## Search for the biaxial strain in the (010) plane that gives Hg2SeS (Cm) the wanted volume per atom

Calculations with PET-OMAD-S (UPET 0.3.1) were used to establish which biaxial strain in the (010) plane brings the volume per atom of Hg2SeS (Cm) to 27.569 Å³, with a tolerance of 0.030 Å³. Runs are restricted to 0, +0.8, +1.6 and +2.4 %.

The search begins at 0 %, where the result is 27.009 Å³. Given that stretching a crystal usually gives it more volume, and that the value so far is too low, the next setting is +0.8 %. It gives 27.200 Å³.

The linear estimate based on the last two runs is about +2.35 %. Running at the nearest available setting, +2.4 %, yields 27.570 Å³. With this value inside the tolerance, the search is complete.